Which of 14 crystals that contain gallium had an effective hole mass of 0.27 mₑ, within 0.02 mₑ? The effective hole mass was calculated for one candidate at a time with PBE+D3(BJ) in Quantum ESPRESSO.

Previous calculations supplied the starting point, namely the band gap of each candidate, listed here.

```
candidate,band gap (eV)
Ga3P3H2 (R3m),1.44
Ga2TeSe (P3m1),0.30
AlGaTl2Se3S (P3m1),0.32
GaIn3Se3S (Cm),0.50
Ga2SeS (P6_3mc),1.19
GaInSe2 (P6_3mc),0.40
Ga4Se3S (R3m),0.92
GaInSe2 (P-3m1),0.41
GaIn3Se3S (P3m1),0.46
GaIn2Se2S (Cm),0.62
Al2GaBN4 (P-6m2),1.87
GaInSeS (Cm),1.05
GaB5Sb3N3 (C2),0.44
Ga2PBr (R3m),1.23
```

Previous calculations on crystals that contain gallium had shown a tendency for the effective hole mass to be larger when the band gap was larger. That tendency guided which candidate came next. The search began with Ga2SeS, which gave 0.32 mₑ. Too high, and the search moved to a smaller band gap, choosing Ga4Se3S (0.92 eV), which gave 0.26 mₑ. This was the crystal in question, since its value lay within the tolerance of the target.